Among 15 crystals that contain magnesium, the aim is to find one with an effective hole mass of 0.30 mₑ, within 0.07 mₑ. The effective hole mass is calculated with PBEsol in VASP 6.6.1, one candidate at a time. The band gap of every candidate is known from earlier calculations. The following table collects these values.

| candidate | band gap (eV) |
|---|---|
| MgZnCd2S4 (R3m) | 1.51 |
| Mg2SeS (R3m) | 2.60 |
| MgNb2O6 (P2_12_12) | 2.87 |
| MgCd2HgSe4 (Cm) | 0.52 |
| Mg2Zn3Se2S3 (R3m) | 1.83 |
| MgHgHF3 (Cmcm) | 2.79 |
| MgZnCd2Te4 (I-4) | 1.17 |
| MgHfB2O6 (R-3) | 4.93 |
| Mg4Ta2Se9 (P-3c1) | 0.44 |
| Mg3Zn5SeS7 (P3m1) | 1.68 |
| LaLuMgS4 (I4mm) | 1.60 |
| Mg2ZnCd3Te6 (P31m) | 1.22 |
| Mg3ZnSe4 (P3m1) | 1.87 |
| RbMgBO3 (P6_3/mmc) | 4.09 |
| Mg4SeO3 (Pm-3m) | 3.12 |

Earlier results for crystals that contain magnesium show that a larger band gap mostly goes with a larger effective hole mass. This trend guides the choice of candidates.

1. The first candidate is Mg2SeS. Its effective hole mass comes out as 0.57 mₑ.
2. Too high a value calls for a smaller band gap. The candidate Mg3ZnSe4, with 1.87 eV, is calculated next and gives 0.42 mₑ.
3. Drawing a straight line through the two latest results gives a band gap of roughly 1.29 eV. Among those left, Mg2ZnCd3Te6 lies nearest, at 1.22 eV. It yields 0.27 mₑ.

With this result the sought crystal is found. The search is complete.